The question was which share of Ba replaced by Sr brings the band gap of BaIF (P4/nmm) to 4.311 eV, give or take 0.010 eV. I answered it with PBE runs in ABINIT. The calculations can only be done at 0, 25, 50, 75 and 100 %, so those are the values to pick from.

At 50 %, the result was 4.266 eV. The value was too low. With one point I didn't know the direction, so I tried 75 %. That gave 4.273 eV.

That went the right way, but not far enough. Next was 100 %, further on. It gave 4.313 eV. This lies within the tolerance of the target. The search took three runs.